For MgZn3Se3S (Pm), the biaxial strain in the (001) plane giving a volume per atom of 21.771 Å³, within 0.030 Å³, was sought. The runs used LDA in VASP. Runs were available for -2, -1, 0, +1 and +2 %, and only for these.

A first run was made at +2 %. It gave 22.042 Å³. The value so far was too high. Because stretching a crystal usually gives it more volume, the next run used +1 %, which gave 21.911 Å³.

A linear estimate from the last two runs put the target at about -0.1 %. The run was made at 0 %, the closest setting available, and gave 21.763 Å³. The search ended here, since the result was within the tolerance.